# Adjusting the biaxial strain in the (001) plane to set the volume per atom of C (diamond)

The search concerned C (diamond): at which biaxial strain in the (001) plane would its volume per atom be 5.739 Å³, within 0.020 Å³? It was carried out with WC in SIESTA 5.4.2. Calculations could be performed at -1.6, -0.8, 0, +0.8 and +1.6 %, and at these settings alone.

A first run was made at −0.8 %. It gave 5.671 Å³. So far the result had been too low. It is known that stretching a crystal usually gives it more volume. The search therefore moved to 0 %, and this gave 5.751 Å³.

This result met the target of 5.739 Å³ within the tolerance, which ended the search after two runs. Interpolating between the runs, exactly 5.739 Å³ would have been reached at about −0.120 %.